Screening crystals of space group R3m for a given Young's modulus

Search over 15 crystals of space group R3m for a Young's modulus of 189 GPa, to within 7 GPa. Calculations: PET-OMat-S in UPET 0.3.1, one crystal at a time. Earlier calculations already give the volume per atom of every candidate. Listed below.

| candidate | volume per atom (Å³) |
|---|---|
| ZnCdSe2 | 26.70 |
| CuHgTeS | 25.55 |
| Zn8TeSe7 | 24.35 |
| CuAgBr2 | 26.78 |
| ZnTlAsSe | 28.09 |
| LiAuI2 | 33.99 |
| YNbCS | 15.95 |
| Zn5TeSeS3 | 22.63 |
| Al2NiCu4 | 12.59 |
| Mg2BeCd2Te5 | 32.83 |
| AlGa2BAs4 | 21.22 |
| ZrVWC2 | 12.29 |
| WMoGe | 16.00 |
| Ni2Cu4Pt | 12.21 |
| MgGeSeS | 20.78 |

For crystals of space group R3m, a larger volume per atom has mostly gone with a lower Young's modulus in earlier results. This guides the choice here.

First candidate: LiAuI2, Young's modulus 17 GPa. Result below target. Next candidate MgGeSeS, whose volume per atom of 20.78 Å³ is smaller. It gives 78 GPa. Since the last result is too low, tried Ni2Cu4Pt (a smaller volume per atom, 12.21 Å³) and got 186 GPa. This crystal meets the target of 189 GPa. Search ended after three runs.